This entry searches 12 films with (010) faces that contain antimony for one with a work function of 4.43 eV, within 0.03 eV. Each candidate is calculated in turn with PBE in VASP 6.6.1.

Earlier calculations already give the mean nearest-neighbour distance for every candidate, as listed here.

\begin{tabular}{lrrr}
\hline
candidate & crystal structure & film & mean nearest-neighbour distance (Å) \\
\hline
Fe2SnSb3(010) & – & 13 Å, Sn at the surface & 2.55 \\
Fe2Sb3As(010) & – & 13 Å, As at the surface & 2.47 \\
BiSb3Te3Se3(010) & Cm & 6.3 Å & 2.72 \\
Fe2Sb3P(010) & – & 13 Å, P at the surface & 2.41 \\
BiSbTe2Se(010) & Cm & 6.4 Å & 2.82 \\
InSb(010) & Pmmn & 12.0 Å & 3.08 \\
Fe3Sb4As2(010) & – & 10 Å, As at the surface & 2.46 \\
GaInSbAs(010) & Pmm2 & 19.8 Å & 2.64 \\
Ga3SbP2(010) & Imm2 & 6.1 Å & 2.43 \\
KSb(010) & P2\_1/c & 14.2 Å & 3.21 \\
Sb2Te2Se(010) & Pm & 6.3 Å & 2.76 \\
CrSb2(010) & Pnnm & 3.4 Å & 2.82 \\
\hline
\end{tabular}

The choice here is guided by earlier results for films with (010) faces that contain antimony, where a larger mean nearest-neighbour distance has mostly come with a smaller work function.

1. First up is Fe3Sb4As2(010), with a result of 4.77 eV.
2. That is above the target. Next comes GaInSbAs(010), with a larger mean nearest-neighbour distance of 2.64 Å, and it gives 4.44 eV.

The result falls within the tolerance, so this crystal is the answer and no more candidates need checking.